The aim is a crystal with a Fermi velocity of 8.0 ×10⁵ m/s, within 0.2 ×10⁵ m/s, chosen from 10 crystals that contain molybdenum. Candidates are calculated one by one with r2SCAN in GPAW 26.7.0. I should add that the structures themselves were relaxed earlier with PBEsol, not with the method used for these values. What I have to start with is the mean atomic mass of each candidate, listed below.

| candidate | mean atomic mass (u) |
|---|---|
| MoP (WC type) | 63 |
| MoC (WC type) | 54 |
| Mn2MoSi (Heusler) | 58 |
| W3Mo (P2/m) | 162 |
| Ti2CoMo (P4/mmm) | 63 |
| RhMo (R-3m) | 99 |
| MoN (WC type) | 55 |
| TaMo2 (I4/mmm) | 124 |
| WMo2 (I4/mmm) | 125 |
| AlMoN2 (P-3m1) | 38 |

I rely on a pattern seen earlier for crystals that contain molybdenum: those with a higher mean atomic mass mostly show a higher Fermi velocity.

For MoC, the first candidate, I find 6.0 ×10⁵ m/s.

Too low, then. I move to RhMo, whose mean atomic mass is higher at 99 u, and get 6.3 ×10⁵ m/s.

That is too low, so I turn to a crystal with a higher mean atomic mass: WMo2, at 125 u. It gives 7.6 ×10⁵ m/s.

The result is too low. The next candidate should have a higher mean atomic mass, so I take W3Mo, with 162 u, and obtain 8.1 ×10⁵ m/s.

The result lies within the tolerance of the target, which makes this the crystal I wanted.